Screening crystals that contain oxygen by minimum direct gap

A minimum direct gap of 1.916 eV, within 0.090 eV, is wanted from one of 13 crystals that contain oxygen. Calculations with revPBE+D3(BJ) in CP2K test the candidates one after another.

From earlier calculations, the candidates have these formation energies:

```
candidate          formation energy (eV/atom)
Zn2As2O7 (C2/m)                       -1.0513
Mg5Cd2O7 (I4/mmm)                     -2.0919
Cd2As2O7 (C2/m)                       -0.9838
Mg5Zn2O7 (I4/mmm)                     -2.2827
Mg2GeSnO6 (R3)                        -2.0008
RbNaI2O8 (R-3m)                       -0.3647
RbKO (P4/nmm)                         -0.9723
MgZn4O5 (R3m)                         -1.5683
Mg2As2O7 (C2/m)                       -1.6018
CsNaI2O8 (R-3m)                       -0.3718
RbNaO (P4/nmm)                        -0.8446
RbAgO (P4/nmm)                        -0.1977
MgSiO3 (C2/m)                         -2.7258
```

A guide for crystals that contain oxygen: when the formation energy is higher, the minimum direct gap is mostly smaller. Earlier results show this.

The first calculation, for RbAgO, gives a minimum direct gap of 0.608 eV.

Since the value is too low, the next candidate has a lower formation energy. That is Zn2As2O7, with -1.0513 eV/atom. Its result is 2.228 eV.

The last two results, joined by a straight line, point to a formation energy of about -0.8869 eV/atom. Nearest among the remaining crystals is RbNaO, with -0.8446 eV/atom. Its result is 1.081 eV.

With a straight line through the last two results, we expect the target near a formation energy of -0.9951 eV/atom. We take Cd2As2O7 (-0.9838 eV/atom) and get 1.926 eV.

This is the crystal we looked for.